At which strain along [001] under uniaxial stress does the mean nearest-neighbour distance of TiSi2 (Fddd) come to 2.509 Å, within 0.003 Å? We determine this with PBEsol in GPAW. Only the settings -2, -1, 0, +1 and +2 % are open to calculation.

We start at 0 % and obtain 2.526 Å.

The current result is too high. It is known that stretching a crystal usually moves its atoms apart. The search accordingly steps to −1 %, where the value becomes 2.510 Å.

With this value inside the tolerance, no further run is needed.